Finding the pressure that gives Pd2Si (P-62m) a target lattice parameter c

The aim is to find the pressure at which Pd2Si (P-62m) has a lattice parameter c of 3.39 Å (tolerance 0.01 Å). Calculations were run with PBEsol in the unnamed code. The available settings are limited to 0, 2.5, 5 and 7.5 GPa.

The first run, at 0 GPa, gives 3.43 Å. The current value is too high, and pressure usually shortens the lattice parameters. The search therefore continued with 2.5 GPa, which produced 3.41 Å. From a linear estimate the target should lie at roughly 5.0 GPa. The run is made at 5 GPa, the closest available setting, and returns 3.39 Å. The value is accepted, being within the tolerance, and the search ends.

All of the runs described above are given in the following table, in the order in which they were made.

| pressure (GPa) | c (Å) |
|---|---|
| 0 | 3.43 |
| 2.5 | 3.41 |
| 5 | 3.39 |